**A wanted shear modulus for CdO (rock salt), reached by changing the share of Cd replaced by Mg**

Search over share of Cd replaced by Mg for CdO (rock salt). Target shear modulus: 87.33 GPa within 4.00 GPa. Each run is an r2SCAN calculation in VASP. The choice is limited to 0, 25, 50, 75 and 100 %. Runs at other settings are not possible.

Run 1, at 0 %: 52.69 GPa. Run one was at an extreme setting. The value was below the target. Only one direction is left to search. 25 % was tried next. Result: 62.25 GPa. Drawing a straight line through the two latest runs points to about 91 %. So the next run is at 100 %, which gives 138.05 GPa. The last two points on a straight line give about 50 % for the target. The run goes to 50 %, the nearest option, and gives 75.67 GPa. 50 % and 100 % bracket the target. So 75 % is tried next. Result: 97.30 GPa. 50 % and 75 % are adjacent settings. Their results bracket the target of 87.33 GPa. Neither lies within the tolerance. The nearer one is 75 %, giving 97.30 GPa. The target would be reached at about 63 % on a straight line between them.